# Exercise: setting the density of Mo6SnS8 (R-3) by changing the strain along [0001] under uniaxial stress

At which strain along [0001] under uniaxial stress does the density of Mo6SnS8 (R-3) reach 5.66 g/cm³, within 0.01 g/cm³? We answer this with GFN1-xTB calculations in tblite 0.8.0. The settings you can choose from are -1.6, -0.8, 0, +0.8 and +1.6 %, and nothing in between can be run.

At 0 %, the first calculation gives 5.62 g/cm³.

We move to −1.6 %, since the value so far is too low and stretching a crystal usually lowers its density. This run gives 5.66 g/cm³. The result is within the tolerance, and the search is finished after two runs.